A search among crystals that contain antimony for a chosen maximum zone-centre phonon frequency without LO shift

In this section I look among 11 crystals that contain antimony for one whose maximum zone-centre phonon frequency without LO shift is 113 cm⁻¹, to within 20 cm⁻¹. Each candidate was calculated in turn with MACE-MPA-0, using MACE.

For each candidate I already have the mean nearest-neighbour distance from previous calculations, which the following table lists.

\begin{tabular}{lr}
\hline
candidate & mean nearest-neighbour distance (Å) \\
\hline
AlGa6Sb7 (Imm2) & 2.6838 \\
KSbO2 (R-3m) & 2.4963 \\
Cu2AuSb (F-43m) & 2.8133 \\
ScCdSbS (R3m) & 2.6063 \\
Cs2Na2Sb2O5 (Cm) & 2.1917 \\
AlGa2Sb3 (Imm2) & 2.6817 \\
Al3InSb2As2 (Amm2) & 2.5741 \\
KSrNbSbO6 (F-43m) & 2.2092 \\
Mn2FeSb (F-43m) & 2.6028 \\
Mg14InSb (P-6m2) & 3.1606 \\
Al3In3Bi2SbAs3 (Cm) & 2.6559 \\
\hline
\end{tabular}

My choice is guided by earlier results for crystals that contain antimony, in which those with a larger mean nearest-neighbour distance mostly show a lower maximum zone-centre phonon frequency without LO shift.

1. I began with AlGa6Sb7, for which the maximum zone-centre phonon frequency without LO shift comes out as 284 cm⁻¹.
2. As the value is too high, I went on to Cu2AuSb, whose mean nearest-neighbour distance of 2.8133 Å is larger. The calculation gives 110 cm⁻¹.

The search is over: this is the crystal that meets the target of 113 cm⁻¹.